### Maximum zone-centre phonon frequency without LO shift of MoN (WC type) as a function of biaxial strain in the (0001) plane

This section determines the biaxial strain in the (0001) plane at which MoN (WC type) has a maximum zone-centre phonon frequency without LO shift of 389.0 cm⁻¹, within 4.0 cm⁻¹, using PET-OMat-S in UPET. Only the following settings are available for the runs: -3, -1.5, 0, +1.5 and +3 %.

The search begins at +1.5 %, which gives 410.6 cm⁻¹. The result exceeds the target. To find which way to move, a second run is made at −1.5 %, with 446.6 cm⁻¹. From a linear estimate through the last two runs, the target lies at about +3.3 %. The closest setting, +3 %, gives 390.5 cm⁻¹. This lies within the tolerance, and the search ends here.